Using WC in FLEUR MaX-R8.1, we looked for the strain along a shortest lattice vector under uniaxial stress at which the band gap of BiSbTeSe2 (single layer) equals 0.61 eV to within 0.01 eV. These calculations start from structures that had already been relaxed with PBEsol. The settings open to us are 0, +1, +2 and +4 %, and no runs are possible in between.

The first run, at 0 %, gives 0.82 eV.
The first run used the setting at the very end of the range, and its result came out too high. That leaves only the settings on one side of it, so the next run used +2 %, which gave 0.73 eV.
A straight line through the last two runs reaches the target at about +4.7 %. The nearest available setting is +4 %, and it gives 0.61 eV.
That is close enough to the target of 0.61 eV, and no further runs are needed.

For reference, all of these runs are collected here in the order in which they were made.

```
strain (%)  band gap (eV)
0                    0.82
2                    0.73
4                    0.61
```